Task: find the thickness of a film with (110) faces that brings the mean nearest-neighbour distance of BP (zinc blende) to 1.932 Å. The result may deviate by 0.001 Å. We compute with PBE in CP2K 2026.2. The search is limited to the settings 4.8, 9.6, 14.4 and 19.2 Å.

First run: at 4.8 Å, the value is 1.928 Å. An extreme setting was tried first. The value there is too low. Only one direction is left open. Setting 9.6 Å is run next. It yields 1.932 Å. This is close enough. The search is complete after two runs.